### The band gap of SrAlSiH (P3m1) as a function of share of Sr replaced by Ba

The aim was to find the share of Sr replaced by Ba at which the band gap of SrAlSiH (P3m1) came to 0.496 eV, within 0.010 eV. The runs used PBEsol in Quantum ESPRESSO. Only a fixed set of settings was available for the simulations: 0, 33.3, 66.7 and 100 %.

The search began at 66.7 %, which gave 0.557 eV. Too high, and with only one point the direction was unknown. A second run at 0 % gave 0.419 eV. Fitting a straight line to the last two runs gave an estimate of about 37 %. The closest available setting was 33.3 %, and it yielded 0.496 eV. The value was within the tolerance of the target, which ended the search after three runs.